**Volume per atom of LaTiAlSnO6 (F-43m) as a function of strain along [111] under uniaxial stress**

Target: a volume per atom of 11.454 Å³ ± 0.009 Å³ for LaTiAlSnO6 (F-43m), by adjusting the strain along [111] under uniaxial stress. Calculations: MACE-MPA-0+D3(BJ), MACE 0.3.16. Only the settings -1, 0, +1 and +2 % are available for runs.

At 0 %, the calculation gives 11.472 Å³. So far the result is too high. It is known that stretching a crystal usually gives it more volume, so −1 % is the next setting to try. It gives 11.449 Å³. This is within the tolerance, so the search ends. Between the runs, exactly 11.454 Å³ corresponds to about −0.78 %.